Strain along [11-20] under uniaxial stress needed for a given volume per atom in GaSe (R3m)

Target for GaSe (R3m): volume per atom of 24.65 Å³, tolerance 0.01 Å³. The setting varied is strain along [11-20] under uniaxial stress. Calculations use SevenNet-l3i5+D3(BJ) in SevenNet 0.13.0. The grid of settings is fixed at 0, +0.5, +1 and +1.5 %, so every run has to use one of these.

Starting at 0 %: 24.54 Å³. Current result: too low. Because stretching a crystal usually gives it more volume, +0.5 % is the setting to try next. The run gives 24.59 Å³. The last two runs put the target at about +1.10 % on a straight line. The closest setting, +1 %, gives 24.65 Å³. This is within tolerance of the target, so the search ends.